NbN (WC type): finding the thickness of a film with (11-20) faces for a given density of states near the Fermi level

Question: at which thickness of a film with (11-20) faces does the density of states near the Fermi level of NbN (WC type) reach 0.567 states/eV per atom, within 0.002 states/eV per atom? Calculations with revPBE in SIESTA answer it. The atomic positions and cells were relaxed with PBE before this step. Runs can be made only at 5.9, 7.4, 8.9 and 10.3 Å. Settings in between cannot be run.

Start at 5.9 Å. Result: 0.640 states/eV per atom. A value that is too high at an end setting leaves one direction open. The search takes that direction. 8.9 Å gives 0.563 states/eV per atom.

The results at 5.9 Å and 8.9 Å bracket the target. So 7.4 Å is next. Result: 0.567 states/eV per atom. The target was 0.567 states/eV per atom. This result is within the tolerance, so the search ends.